Target lattice parameter b of In2SeS (R3m): determination of the share of Se replaced by Te

Target: a lattice parameter b of 4.04 Å for In2SeS (R3m), within 0.01 Å, set by share of Se replaced by Te. Runs use PET-MAD-S 1.6+D3(BJ) in UPET. Runs can be performed at 0, 33.3, 66.7 and 100 % and at no other setting.

The search begins at 0 %, giving 3.94 Å. The first run used an extreme setting and gave a value that is too low, which leaves settings on one side only. The next is 33.3 %, giving 3.99 Å. A straight line through the last two runs reaches the target at about 67 %. The nearest available setting, 66.7 %, gives 4.03 Å. This meets the target within the tolerance, and no further runs are needed.